To find which of 14 crystals of space group P-4m2 has a transverse speed of sound of 1.3 km/s within 0.1 km/s, I calculated the transverse speed of sound for one candidate at a time with PET-MAD-S 1.6+D3(BJ) in UPET. Here are the candidates with their mean atomic mass, which is known beforehand.

| candidate | mean atomic mass (u) |
|---|---|
| ZnHgS2 | 82.52 |
| GaInSb2 | 107.02 |
| GaInP2 | 61.62 |
| Cd2SeS | 83.96 |
| Mg2ZnCdTe4 | 92.10 |
| Hg2SeS | 128.05 |
| Li2Zn2AsP | 41.76 |
| MgHgS2 | 72.25 |
| Al2SbAs | 62.66 |
| B2PN | 16.65 |
| Al2AsP | 39.96 |
| In3CuP2Te2 | 90.64 |
| Zn2SeS | 60.45 |
| Ti2PdPtSiGe | 82.99 |

Looking at earlier results for crystals of space group P-4m2, the ones with a higher mean atomic mass mostly show a lower transverse speed of sound, so the mean atomic mass serves as a guide in the choice.

1. The first candidate is B2PN, and its transverse speed of sound comes out at 8.0 km/s.
2. We are above the target, so I chose Hg2SeS, which has a higher mean atomic mass (128.05 u). The calculation gives 1.3 km/s.

So this crystal is the one, found after two runs.